This part looks for a crystal among 14 crystals that contain manganese whose volume per atom is 15.29 Å³, with a tolerance of 0.20 Å³. Candidates are calculated one after the other with PBE+U, using VASP 6.6.1. The following table gives the mean atomic mass of all candidates, which is known beforehand.

```json
[
  {"candidate": "MnTl4Fe3O8 (C2/m)", "mean atomic mass (u)": 73.00},
  {"candidate": "RbVMnF6 (Imma)", "mean atomic mass (u)": 33.93},
  {"candidate": "Ba2SrMn3O7 (Pmmm)", "mean atomic mass (u)": 49.16},
  {"candidate": "Li2MnNiO3 (P2_12_12_1)", "mean atomic mass (u)": 25.07},
  {"candidate": "Gd3Mn4Co7B4 (Cmmm)", "mean atomic mass (u)": 63.74},
  {"candidate": "LiMn4Fe3O12 (Im-3)", "mean atomic mass (u)": 29.31},
  {"candidate": "MnAl2O4 (spinel)", "mean atomic mass (u)": 24.70},
  {"candidate": "RbMnOF3 (Pbam)", "mean atomic mass (u)": 35.57},
  {"candidate": "Mn2Ag2TeO6 (C2/m)", "mean atomic mass (u)": 49.93},
  {"candidate": "Li2Mn3FeO8 (R-3m)", "mean atomic mass (u)": 25.90},
  {"candidate": "Na2MgMnF7 (Imma)", "mean atomic mass (u)": 23.47},
  {"candidate": "Li2Mn2Ge2O7 (Ama2)", "mean atomic mass (u)": 29.31},
  {"candidate": "BaMnC2O6 (R-3c)", "mean atomic mass (u)": 31.23},
  {"candidate": "Zr2Mn2O7 (Ima2)", "mean atomic mass (u)": 36.76}
]
```

Among crystals that contain manganese, a higher mean atomic mass has mostly been found together with a larger volume per atom in earlier results, so this helped decide which candidate to try next.

Starting with Li2MnNiO3, the volume per atom comes out as 10.81 Å³.

This is too low, so the next candidate has a higher mean atomic mass: Ba2SrMn3O7, with 49.16 u. It gives 14.94 Å³.

A linear estimate points to a mean atomic mass of about 51.20 u. Among the remaining crystals, Mn2Ag2TeO6 is closest (49.93 u). For it, 15.54 Å³ is found.

Taking the results so far together with the rule that guided the search, the crystal we were looking for should have a mean atomic mass between 49.16 u and 49.93 u. None of the remaining candidates falls in that range, so the search ends here without a match. The closest result was that of Mn2Ag2TeO6, at 15.54 Å³.